Question: at which pressure does the band gap of Li2O (antifluorite) reach 7.57 eV, within 0.02 eV? Calculations with G0W0@PBE in ABINIT 10.8.3 answer it. All structures were relaxed with PBEsol before these calculations. Runs are possible only at 0, 2.5, 5 and 10 GPa.

At 10 GPa, the first result is 7.71 eV.

The opening run takes an extreme setting. Its value comes out too high, so only the settings on one side stay in play. Next is 5 GPa, which gives 7.57 eV.

The result is close enough to the target of 7.57 eV. The search stops here.